## ZnTe (zinc blende): finding the biaxial strain in the (001) plane for a given density

The task is to find the biaxial strain in the (001) plane at which ZnTe (zinc blende) has a density of 5.361 g/cm³, within 0.009 g/cm³. The runs use PBE in GPAW 26.7.0. Runs can be made only at -1.2, 0, +1.2 and +2.4 %. Settings in between cannot be run.

The search begins at 0 %, with a result of 5.476 g/cm³.
Because stretching a crystal usually lowers its density and the current value is too high, the next setting to try is +2.4 %. This yields 5.361 g/cm³.
The value 5.361 g/cm³ at +2.4 % is within tolerance. The search ends after two runs.